AgTe3 (Im-3m) and share of Te replaced by Se: a step-by-step search for a wanted volume per atom

Suppose we want the volume per atom of AgTe3 (Im-3m) to be 23.7 Å³, within 0.4 Å³. At which share of Te replaced by Se does this happen? We find out through calculations with r2SCAN, run in VASP. Only 0, 33.3, 66.7 and 100 % are available as settings for the runs, and any answer must be chosen from among them.

Our first calculation, at 33.3 %, yields 25.9 Å³.

This is too high, but from a single run we cannot yet tell which way to go, so we make a second run at 100 %. It gives 21.2 Å³.

From a linear estimate based on the latest two runs, the target should be reached at about 65 %. We choose 66.7 % as the nearest setting and obtain 23.5 Å³.

That result is close enough to the target, 23.7 Å³, and the search ends after three runs.